Search over strain along [001] under uniaxial stress for the minimum direct gap of WMo3S8 (Cm)

This search looks for the strain along [001] under uniaxial stress that gives WMo3S8 (Cm) a minimum direct gap of 1.516 eV, with a tolerance of 0.006 eV. All runs use PBE+D3(BJ) in the unnamed plane-wave code. Runs are available only at 0, +0.5, +1 and +1.5 %.

Starting at +0.5 % gives a value of 1.474 eV. The first value falls short of the target. A run at 0 % is needed to show the direction and yields 1.515 eV. The value is close enough to the target, so no further run is needed. The search took two runs.